# Share of Zn replaced by Mg as a control parameter for the band gap of Zn4Cd4Te5Se3 (Pm)

This section determines the share of Zn replaced by Mg at which the band gap of Zn4Cd4Te5Se3 (Pm) equals 1.18 eV to within 0.01 eV, using r2SCAN calculations in GPAW. Only the settings 0, 25, 50, 75 and 100 % are accessible to the calculations.

The initial run is made at 75 % and yields 1.43 eV. The first result lies above the target, but the direction in which to proceed cannot be inferred from one run. At 25 %, the value is 1.15 eV.

Since the results at 25 % and 75 % bracket the target, an intermediate setting, 50 %, is chosen next. The value there is 1.20 eV. The target, 1.18 eV, lies between the results for 25 % and 50 %, which are neighbouring settings, but neither result is within the tolerance. The closest is 50 %, with 1.20 eV. A linear interpolation between the two results reaches the target at about 40 %.